At what biaxial strain in the (111) plane does the density of GaP (zinc blende) come to 4.26 g/cm³, within 0.01 g/cm³? This is settled by calculations with PBEsol in VASP 6.6.1. No settings other than -1.5, 0, +1.5 and +3 % were accessible to the calculations.

The initial run at 0 % yields 4.17 g/cm³. It is known that stretching a crystal usually lowers its density. As the current value is too low, the next run uses -1.5 % and gives 4.26 g/cm³. The search thus ends after two runs, the target of 4.26 g/cm³ being met within the tolerance.